We look for a crystal among 11 crystals of space group Pm-3m that contain sulfur with a mean nearest-neighbour distance of 2.961 Å, to within 0.040 Å. Each candidate is calculated separately, using PET-OMAD-S in UPET.

For every candidate, the mean atomic mass is known beforehand and given below.

```
candidate	mean atomic mass (u)
BaCa3S4	48
Na3SI	46
Na8Se3S	38
Li8S3O	14
K8SeS3	41
Sc4SeS3	44
Ca3GeS	45
Li8SO3	11
Ca4S3O	34
Ba4SeS3	91
YSc3S4	44
```

In earlier results for crystals of space group Pm-3m that contain sulfur, the mean nearest-neighbour distance has mostly been larger where the mean atomic mass is higher, so the mean atomic mass serves as a guide for picking candidates. The search begins with Sc4SeS3, whose mean nearest-neighbour distance is 2.606 Å. Since the value is too low, we pick BaCa3S4, whose mean atomic mass is higher at 48 u. The calculation gives 2.936 Å. This is the crystal the search was looking for.